At which strain along [110] under uniaxial stress does the volume per atom of InCdTeSe (P4/mmm) come to 26.187 Å³, within 0.030 Å³? Calculations with PBEsol in VASP are used to answer this. Calculations are available only at the following settings: 0, +1.5, +3 and +4.5 %.

A first calculation at 0 % gives 25.729 Å³. It is known that stretching a crystal usually gives it more volume. As the value was too low, the search moved to +3 %, and the result was 26.180 Å³. The result agrees with the target of 26.187 Å³ within the tolerance, so no further runs were made.